Among 8 crystals of the Cu3Au type, which one has a transverse speed of sound of 2.23 km/s (within 0.03 km/s)? We compute candidates singly with MEAM in LAMMPS. The table below lists the known mean atomic mass of each candidate.

| candidate | mean atomic mass (u) |
|---|---|
| NiPd3 | 94.49 |
| MnNi3 | 57.75 |
| Al3Co | 34.97 |
| Ni3Pd | 70.62 |
| FeNi3 | 57.98 |
| NiCu3 | 62.33 |
| CoCu3 | 62.39 |
| Co3Cu | 60.09 |

To choose candidates, we use a trend from earlier results: among crystals of the Cu3Au type, a higher mean atomic mass mostly comes with a lower transverse speed of sound. First we compute Al3Co and find a transverse speed of sound of 3.77 km/s. The value lies above the target, so the next candidate has a higher mean atomic mass: NiPd3 at 94.49 u, giving 2.24 km/s. With this the target 2.23 km/s is reached, and this crystal is our answer. The search uses two runs.